At which share of Ag replaced by K does AgCl (rock salt) reach a bulk modulus of 25 GPa, within 2 GPa? We answer this with PBEsol calculations in Quantum ESPRESSO. The available settings are 0, 25, 75 and 100 %, and runs are limited to these.

Starting at 0 %, the calculation yields 57 GPa. Since the opening run used a limiting setting and its value was too high, only one side is left to try. Running 25 % next gives 43 GPa. A straight line through the last two runs reaches the target at about 57 %. The nearest available setting is 75 %, which gives 24 GPa. The target of 25 GPa is thus met within the tolerance after three runs.